Runs with AM05 in SIESTA are made on 12 films that contain gallium, one candidate at a time, to find one with an electron affinity of 4.6 eV to within 0.1 eV. The geometries used here come from an earlier relaxation with PBE. From earlier work, the band gap of each candidate is as follows.

<table>
<tr><th>candidate</th><th>crystal structure</th><th>film</th><th>band gap (eV)</th></tr>
<tr><td>Ga2BiP(11-20)</td><td>R3m</td><td>4.2 Å</td><td>1.389</td></tr>
<tr><td>GaInSb2(11-20)</td><td>R3m</td><td>9.1 Å</td><td>0.724</td></tr>
<tr><td>AlGa2InAs4(11-20)</td><td>R3m</td><td>6.2 Å</td><td>0.425</td></tr>
<tr><td>Ga2InSbAs2(11-20)</td><td>P3m1</td><td>4.3 Å</td><td>1.458</td></tr>
<tr><td>Ga5SbAs4(11-20)</td><td>R3m</td><td>8.3 Å</td><td>1.048</td></tr>
<tr><td>GaAgSe2(110)</td><td>I-42d</td><td>8.6 Å</td><td>1.391</td></tr>
<tr><td>GaInAsP(010)</td><td>Pmc2_1</td><td>21.5 Å</td><td>0.661</td></tr>
<tr><td>Al2GaP3(11-20)</td><td>P3m1</td><td>7.8 Å</td><td>1.311</td></tr>
<tr><td>GaAl3N4(010)</td><td>Cm</td><td>7.9 Å</td><td>2.458</td></tr>
<tr><td>Ga2S3(010)</td><td>Cc</td><td>9.8 Å</td><td>1.865</td></tr>
<tr><td>AlGaIn2N4(010)</td><td>Cm</td><td>8.4 Å</td><td>0.865</td></tr>
<tr><td>Ga3AlAs4(010)</td><td>Cm</td><td>6.1 Å</td><td>0.366</td></tr>
</table>

For films that contain gallium, earlier data show a smaller electron affinity mostly accompanying a larger band gap. That trend informs which candidate comes next.

1. A first run on GaAl3N4(010) returns an electron affinity of 3.2 eV.
2. As the result is below the target, the next candidate should have a smaller band gap. AlGa2InAs4(11-20), at 0.425 eV, comes out at 4.6 eV.

That matches the target of 4.6 eV. Search closed after two runs.